**Screening crystals that contain ruthenium for a crystal with a given volume per atom**

This section identifies a crystal among 15 crystals that contain ruthenium whose volume per atom equals 15.237 Å³ within 0.200 Å³. Each candidate is calculated in turn with r2SCAN in VASP.

The candidates and their known mean atomic mass are as follows.

```
candidate      structure  mean atomic mass (u)
HfTi2RuN4           P4mm                 53.92
CoRu7              P-6m2                 95.80
CuRuWMo             Pmm2                111.10
TiNbAl2Ru           I4mm                 59.16
Al2RhRu               Pm                 64.49
Ir3RuO8             C2/m                 67.14
RuC2                Pmmn                 41.70
IrRu5                R32                116.26
Ta5NbRu6            C2/m                133.67
Ru4SiPb3              R3                131.75
TaRu2        cubic Laves                127.70
Al8Pt7Ru           Pm-3m                105.16
NiPd2RuSi4            Pm                 60.62
Al3Cu2Ru            Fmm2                 51.52
Pd2Pt3RuSi3         Amm2                109.27
```

We select candidates using earlier results for crystals that contain ruthenium, in which a higher mean atomic mass mostly accompanies a larger volume per atom.

Our first calculation, for NiPd2RuSi4, gives 13.676 Å³. The result lies below the target, which points to CoRu7 with its higher mean atomic mass of 95.80 u. It yields 13.267 Å³. The result for CoRu7 moves away from the target, against the rule of thumb, so the mean atomic mass is not all that counts. We continue the search. To bring the value up, we move to TaRu2, which has a higher mean atomic mass (127.70 u). Its result is 15.313 Å³. This makes it the crystal sought, and the search stops here.